### Screening films that contain carbon for a specified electron affinity

Among 9 films that contain carbon, we seek an electron affinity of 4.1 eV, allowing a deviation of 0.1 eV. Calculations with PBEsol in Quantum ESPRESSO proceed one candidate at a time.

The following table gives, for every candidate, the band gap known from earlier calculations.

| candidate | crystal structure | film | band gap (eV) |
|---|---|---|---|
| SiGePbC(11-20) | R3m | 3.8 Å | 0.8 |
| SnGeSiC(11-20) | R3m | 3.7 Å | 0.8 |
| SiC(10-10) | wurtzite | 10.7 Å, H-capped | 2.6 |
| ZrSiC2(11-20) | R3m | 9.9 Å | 0.8 |
| Rb3Sr3Se2C3O7F3(11-20) | – | 8 Å, Se at the surface | 2.8 |
| Si3GeC2(100) | Imm2 | 9.4 Å | 0.5 |
| LaCO(010) | C2/m | 4.0 Å | 3.5 |
| GeC(10-10) | wurtzite | 5.6 Å, H-capped | 2.9 |
| LaBC(100) | I4mm | 9.9 Å | 0.3 |

The choice of the next candidate follows a trend seen in earlier results for films that contain carbon: a larger band gap mostly comes with a smaller electron affinity. The search starts with LaCO(010). Its electron affinity is 1.5 eV. The value lies below the target. We therefore choose SiGePbC(11-20), with a smaller band gap of 0.8 eV, and obtain 4.0 eV. The crystal therefore satisfies the condition, and the search stops here.